Which of 13 crystals that contain zinc has an effective hole mass of 0.643 mₑ, within 0.060 mₑ? We calculate the effective hole mass with LDA in GPAW, one candidate at a time. The calculations start from crystal structures that r2SCAN has already relaxed.

Previous calculations supply the minimum direct gap for all candidates, which the table shows.

```
candidate	structure	minimum direct gap (eV)
TiZnCuAgS4	I-4	0.89
ZnCd3S4	Pm	0.98
MgZnSeS	P3m1	1.60
HfZnN2	R-3m	2.56
Mg3Zn3SeS5	P3m1	1.63
ZnSiAs2	I-42d	0.97
ZnBe5Cd3Hg3S12	P31m	0.68
Zn2GeSnO6	R3	1.46
Zn2CdTe3	Cmc2_1	0.83
Zn2BeHg3S6	Cm	0.34
MgZn3O4	Cm	1.28
Zn2CdS3	Cmc2_1	1.52
Zn3HgSe2S2	Cm	0.48
```

Among crystals that contain zinc, a larger minimum direct gap mostly goes with a larger effective hole mass, according to earlier results. This guides our next pick.

For Mg3Zn3SeS5, our first candidate, the effective hole mass is 0.419 mₑ. The result falls short, so we pick HfZnN2, whose minimum direct gap is larger at 2.56 eV. We obtain 0.589 mₑ. So this is the crystal we want. The search takes two runs in total.